Adjusting strain along [111] under uniaxial stress to reach a specified volume per atom in Ni3Ge (Cu3Au type)

Target: a volume per atom of 10.671 Å³ (tolerance 0.006 Å³) for Ni3Ge (Cu3Au type), to be reached by adjusting the strain along [111] under uniaxial stress. Method LDA, code CP2K. No settings other than -0.8, 0, +0.8 and +1.6 % can be run.

Starting at 0 % gives 10.591 Å³. Value too low. The correction follows from the fact that stretching a crystal usually gives it more volume, so +1.6 % is run next and gives 10.668 Å³. This matches the target within tolerance. Two runs in total.